Among 8 crystals of space group I4_1md, one with a maximum zone-centre phonon frequency without LO shift of 396.8 cm⁻¹, within 20.0 cm⁻¹, is sought. The maximum zone-centre phonon frequency without LO shift is obtained with r2SCAN in the unnamed plane-wave code, one candidate per run.

Earlier calculations give the volume per atom for every candidate, as shown in the following table.

| candidate | volume per atom (Å³) |
|---|---|
| In2Se3 | 34.43 |
| Al2Se3 | 27.86 |
| ZrNbCN | 11.76 |
| HfTiO4 | 11.48 |
| Ga2S3 | 24.45 |
| TiMoSi | 16.17 |
| Ga2Se3 | 28.16 |
| ZrTiO4 | 11.62 |

The candidates are crystals of space group I4_1md. For such crystals of space group I4_1md, earlier results link a larger volume per atom with a lower maximum zone-centre phonon frequency without LO shift in most cases. The choice relies on this link.

Starting with TiMoSi, the result is 424.5 cm⁻¹. The value exceeds the target, so the search moves to a larger volume per atom. Ga2S3, at 24.45 Å³, gives 404.6 cm⁻¹. With this result the target of 396.8 cm⁻¹ is met, and the search stops after two runs.